The mean nearest-neighbour distance of CaTiO3 (I4/mcm) depends on the biaxial strain in the (001) plane, and the task is to find the setting at which it equals 2.0133 Å within 0.0010 Å. All calculations use PBEsol in Quantum ESPRESSO. Runs can be carried out only at -2.4, -1.2, 0, +1.2 and +2.4 %, so the answer has to be found among these settings.

The search begins at 0 %, where the result is 2.0321 Å. Stretching a crystal usually moves its atoms apart, as is known from physics. With the current value too high, this fixes the side on which the next setting lies, and -1.2 % was therefore run. Its result was 2.0228 Å. A straight line through the last two results reaches the target at about -2.4 %. The nearest available setting is -2.4 %, which gives 2.0135 Å. This is within the tolerance, and the search ends here after three runs.